## Finding the strain along [001] under uniaxial stress that gives Mn2ZnNi4Ge (C2/m) a chosen uniaxial stress

The question here is at which strain along [001] under uniaxial stress the uniaxial stress of Mn2ZnNi4Ge (C2/m) reaches 1.24 GPa, within 0.30 GPa. We answer it with PBEsol calculations in VASP 6.6.1. The available settings are limited to -2.4, -1.2, +1.2 and +2.4 %.

At -1.2 %, the first calculation yields -1.40 GPa. Our current value is too low, and more stretching needs more tensile stress. The search therefore moves to +2.4 %, which gives 2.76 GPa.

The last two runs, joined by a straight line, put the target at roughly +1.1 %. At +1.2 %, the closest setting to that, the result is 1.38 GPa. The result is close enough to the target, so we are done after three runs.